## Searching crystals of space group Pmm2 for a crystal with a wanted Debye temperature

Which of 11 crystals of space group Pmm2 has a Debye temperature of 250.8 K, within 10.0 K? We calculate the Debye temperature one candidate at a time with PBEsol in VASP.

The mean atomic mass is already known for each candidate and is listed below.

| candidate | mean atomic mass (u) |
|---|---|
| Al4BiSb3 | 85.3 |
| Si7C | 26.1 |
| In3Au | 135.4 |
| Al6Sb3As2P | 59.0 |
| GaInSbAs | 95.3 |
| AlGaIn2Sb4 | 101.7 |
| Re3Mo | 163.6 |
| Ni3Ir | 92.1 |
| TaNbC2 | 74.5 |
| GaAl3As4 | 56.3 |
| BaSn2PbO6 | 67.8 |

In earlier results for crystals of space group Pmm2, candidates with a higher mean atomic mass were mostly those with a lower Debye temperature. This informs which one we try next. We start with Si7C, which gives 662.0 K. To bring the value down, the search moves to a higher mean atomic mass and takes AlGaIn2Sb4 (101.7 u), which gives 219.8 K. Fitting a straight line to the last two results gives a mean atomic mass near 96.4 u. Running GaInSbAs, at 95.3 u, yields 242.0 K. The search ends here, since this crystal is the one that matches 250.8 K.